**Search over biaxial strain in the (001) plane for a prescribed in-plane stress of NiPdSi2 (P2_1/m)**

To identify the biaxial strain in the (001) plane giving an in-plane stress of 2.0 GPa (tolerance 0.4 GPa) for NiPdSi2 (P2_1/m), we performed PET-OMat-S calculations in UPET at several settings. Runs are available at -1.5, -0.75, +0.75 and +1.5 % and at no other settings.

The first run, at +1.5 %, gives 3.6 GPa. The value obtained so far is too high. Since more stretching needs more tensile stress, the next run was made at −0.75 %, which gives −2.0 GPa. The last two values, joined by a straight line, point to about +0.86 %. Since +0.75 % is the closest available setting, it was used next and gives 1.8 GPa. As this falls within the tolerance, the search stops, having taken three runs in total.